We searched for the pressure that brought the volume per atom of ZnGa6SiN8 (Pm) to 10.78 Å³, to within 0.03 Å³, using PBEsol calculations in VASP. Only a fixed set of settings was available for the simulations: 0, 3, 6, 9 and 12 GPa.

The first run, at 9 GPa, gave 10.64 Å³.

With the current value too low, the search drew on a basic fact: pressure lowers the volume per atom. Following it, the next run was made at 6 GPa and gave 10.78 Å³. With that, the target of 10.78 Å³ was met, and the search stopped.